### Setting the lattice thermal conductivity at 300 K of SiO2 (P3_221) by varying the pressure

We ask at which pressure the lattice thermal conductivity at 300 K of SiO2 (P3_221) reaches 16.26 W/(m K), within 0.50 W/(m K). We answer this with r2SCAN calculations in the unnamed plane-wave code. Calculations are available only at 0, 4, 8 and 12 GPa.

We start at 0 GPa. This gives 7.05 W/(m K). A value that is too low results from the first, extreme setting. Only the settings on one side stay in play. 4 GPa follows and gives 12.00 W/(m K). A straight line through the last two runs reaches the target near 7.4 GPa. The nearest available setting is 8 GPa. It gives 14.77 W/(m K). We draw a straight line through the last two results. It reaches the target at about 10.2 GPa. At 12 GPa, the nearest option, we obtain 16.41 W/(m K). The target, 16.26 W/(m K), is thus met within the tolerance. In total the search took four runs.